The aim here is to find at which biaxial strain in its plane the film height of Bi2Te3 (single layer) comes to 7.49 Å, within 0.01 Å. I answer this with PBE calculations in VASP 6.6.1. Calculations can be carried out only at the following settings: -1, 0, +1 and +2 %.

The first run, at 0 %, gave 7.57 Å. The result is too high, but one point cannot show the direction of change, so I added a run at +2 %. This gave 7.42 Å. A linear estimate from the last two runs places the target near +1.1 %. I therefore ran at +1 %, the closest setting available, and obtained 7.50 Å. With this value inside the tolerance, I stopped the search after three runs in total.